### Which of the crystals of space group R3m that contain carbon reaches the wanted minimum direct gap

Among 10 crystals of space group R3m that contain carbon, the aim is to find a crystal with a minimum direct gap of 1.2 eV, within 0.1 eV. Each candidate is calculated in turn, using r2SCAN in the unnamed plane-wave code. Structural relaxation was carried out earlier with PBE, and the relaxed structures served as input for these calculations.

Each candidate's mean atomic mass is already known and serves as a guide. The values are listed below.

```
candidate,mean atomic mass (u)
Si6SnC7,26.52
K4ZnSeC,44.68
SnC,65.36
Si4SnC5,29.11
SiC,20.05
Si4PbC5,37.96
ZrSi4C5,26.36
Si6GeC7,23.23
Si4GeC5,24.50
HfSi6C7,30.79
```

In earlier results for crystals of space group R3m that contain carbon, crystals whose mean atomic mass is higher mostly have a minimum direct gap that is smaller, which serves as a guide for the selection.

The first candidate is K4ZnSeC, whose minimum direct gap comes out as 0.3 eV. This is too low, so the next candidate should have a lower mean atomic mass. The choice is HfSi6C7, whose mean atomic mass is 30.79 u, and it gives 1.6 eV. A linear estimate based on the last two results points to a mean atomic mass of about 35.06 u, so Si4PbC5, whose mean atomic mass of 37.96 u is nearest among those left, is calculated next. It gives 1.2 eV. This crystal satisfies the target within the tolerance, which ends the search after three runs.